This section records a search among 11 crystals of space group P3m1 that contain carbon for one with a shear modulus of 49.3 GPa, with a tolerance of 6.0 GPa. Candidates are calculated one after another with PET-MAD-S 1.6 using UPET.

Values of the formation energy for all candidates, obtained in earlier calculations, are collected in the table below.

| candidate | formation energy (eV/atom) |
|---|---|
| Nb5MoP3C3 | -0.621 |
| Hf2WCN2 | -1.009 |
| Nb2Mo2CN3 | -0.700 |
| AlWCN | -0.331 |
| RuWC2 | 0.468 |
| Si2Ge2PbC | 0.352 |
| Si5C | 0.265 |
| HfTiPC | -1.009 |
| HfTiAsC | -0.904 |
| Hf2NbC2N | -1.238 |
| In2CS | 0.087 |

Previous work on crystals of space group P3m1 that contain carbon shows that a higher formation energy usually goes with a lower shear modulus. Within crystals of space group P3m1 that contain carbon, this serves as a guide when choosing which candidate to calculate.

The search starts with Si5C, which gives 62.8 GPa.

Since the result exceeds the target, RuWC2 is chosen next for its higher formation energy of 0.468 eV/atom. Its value is 16.5 GPa.

A linear estimate based on the last two results puts the required formation energy at about 0.324 eV/atom. The nearest candidate left is Si2Ge2PbC, with 0.352 eV/atom, and the calculation gives 46.8 GPa.

The search therefore ends here, after three runs, with this crystal as the answer.